Among 10 crystals that contain cadmium, one is sought whose band gap equals 2.8 eV to within 0.1 eV. Candidates are calculated in turn with rSCAN, using VASP 6.6.1. Before these calculations, the structures were relaxed with a different method, r2SCAN. The following table gives the mean atomic mass of every candidate, which is available beforehand:

| candidate | structure | mean atomic mass (u) |
|---|---|---|
| CdPbSeS | P4/mmm | 108 |
| ZnCdO2 | Pmn2_1 | 52 |
| La2CdRh2 | P4/mbm | 119 |
| In2CdSe4 | I-4 | 94 |
| BaCdAsF | P4/nmm | 86 |
| Cd2HgTe3 | Pm | 135 |
| Zn4CdO5 | I-4m2 | 45 |
| ZnCd5SeS5 | P31m | 72 |
| CdCN2 | R-3m | 38 |
| CdAs2 | I4_122 | 87 |

The selection is guided by a trend found earlier for crystals that contain cadmium: those with a higher mean atomic mass tend to have a smaller band gap.

The first calculation concerns CdPbSeS, and the result is 0.0 eV. Since the value is too low, Zn4CdO5 is calculated next, its mean atomic mass (45 u) being lower. The result is 0.7 eV. A lower mean atomic mass is called for, as the last value was too low. For CdCN2, with a mean atomic mass of 38 u, the calculation gives 2.8 eV. This value agrees with the target of 2.8 eV within the tolerance, so this crystal is the one sought.